**Screening crystals of space group Ima2 by minimum direct gap**

Of 10 crystals of space group Ima2, I want the one whose minimum direct gap is 4.481 eV, within 0.200 eV. Calculations with PBEsol in GPAW are done for one candidate at a time.

The formation energy of each candidate is known from earlier calculations and is listed below.

| candidate | formation energy (eV/atom) |
|---|---|
| Na3AlGeSe | -0.451 |
| KHClF | -1.828 |
| CsHClF | -1.863 |
| ZrSiO4 | -2.943 |
| SnSiO4 | -1.986 |
| InTlTeSe | -0.392 |
| MgZrN2 | -0.949 |
| GeSnN2 | -0.009 |
| RbHClF | -1.836 |
| Na3AlSiSe | -0.388 |

Among crystals of space group Ima2, the formation energy and the minimum direct gap have mostly moved in opposite directions in earlier results: where the formation energy is higher, the minimum direct gap is usually smaller. The search uses this as a guide.

First candidate: MgZrN2, with a minimum direct gap of 0.371 eV. Too low, so I pick ZrSiO4, whose formation energy is lower at -2.943 eV/atom. Its result is 4.519 eV. The search is complete after two runs, since this crystal is the one that was looked for.